This search determines the strain along [1-100] under uniaxial stress that gives Zr2NiPtSn2 (R3m) a transverse strain of -0.76 % within 0.08 %. Each run is a PBE calculation in VASP 6.6.1. Only the following settings can be computed: -3, -1.5, +1.5 and +3 %.

The initial run is at +1.5 %. It gives -0.41 %.

So far the result is too high. It is known that a crystal that is stretched in one direction usually shrinks across it. This points to +3 % as the next setting, and it gives -0.80 %.

With this result the target of -0.76 % is met within the tolerance, after two runs in total.

From interpolation between the calculated points, -0.76 % corresponds to roughly +2.85 %.